### Selecting by transverse speed of sound among crystals that contain magnesium

In this section I look among 13 crystals that contain magnesium for one whose transverse speed of sound is 2.36 km/s, to within 0.10 km/s. Each candidate was calculated in turn with PET-OMat-S, using UPET.

From earlier calculations, the volume per atom of each candidate is already known. I list these values in the following table.

| candidate | volume per atom (Å³) |
|---|---|
| Mg7SeS6 (Imm2) | 23.612 |
| Mg2Pd (P6_222) | 19.246 |
| MgTe (wurtzite) | 34.522 |
| Mg2CrMoN4 (P-6m2) | 9.277 |
| MgNbVO6 (Cm) | 12.263 |
| MgAgSn (half-Heusler) | 23.494 |
| MgWN2 (P6_3/mmc) | 9.886 |
| Mg3H2Cl4 (I4/mmm) | 22.363 |
| Ba2Mg3Zr2Co2 (P2/m) | 25.454 |
| Mg5Ag3 (Amm2) | 19.639 |
| Mg3CdGe2 (Pn-3m) | 22.560 |
| MgPb2S3 (P-3m1) | 23.857 |
| MgAu (CsCl type) | 18.043 |

Earlier results for crystals that contain magnesium show that those with a larger volume per atom mostly have a lower transverse speed of sound. I use this to guide the choice of the next candidate.

I began with MgAgSn, for which the transverse speed of sound comes out as 1.63 km/s. This is too low, so I turned to a crystal with a smaller volume per atom: Mg2Pd, whose volume per atom is 19.246 Å³. It gives 2.36 km/s. With this, I have found the crystal sought. The search took two runs.